We have 13 crystals that contain silicon and want the one whose shear modulus is 211.20 GPa, give or take 7.00 GPa. Using GFN1-xTB in tblite 0.8.0, we compute the shear modulus candidate by candidate.

We start from known values. Earlier calculations give the following mean nearest-neighbour distances:

| candidate | mean nearest-neighbour distance (Å) |
|---|---|
| Si4GeSn3 (Fmm2) | 2.48 |
| Si2Ge5Sn5 (Cm) | 2.51 |
| TaSi5C6 (P31m) | 1.95 |
| Si5Ge3Sn2 (Cm) | 2.45 |
| Si8Ge3Sn (Cm) | 2.43 |
| SiC7 (P3m1) | 1.58 |
| Si5SnC6 (Pm) | 1.92 |
| Si3Ge2Sn (Imm2) | 2.46 |
| Si2Ge (P-3m1) | 2.44 |
| Si5GeSn2 (Cmm2) | 2.45 |
| ZrSi3C4 (Amm2) | 1.96 |
| ZrSi3Ge3C (P3m1) | 2.27 |
| Si6GeSn (R3m) | 2.44 |

For crystals that contain silicon, earlier results suggest a simple rule: a larger mean nearest-neighbour distance mostly means a lower shear modulus. We follow it here.

The first candidate, Si8Ge3Sn, comes out at 35.60 GPa. Too low, so we move to a smaller mean nearest-neighbour distance and try SiC7 (1.58 Å), which gives 317.68 GPa. Going by a straight line through the last two points, a mean nearest-neighbour distance of about 1.90 Å should hit the target. The nearest candidate left is Si5SnC6 (1.92 Å), giving 124.17 GPa. Let's close this search. Our rule and the runs so far tell us the right crystal should sit between 1.58 Å and 1.92 Å in mean nearest-neighbour distance. There is no remaining candidate in that interval. Of everything we computed, Si5SnC6 came closest, with 124.17 GPa.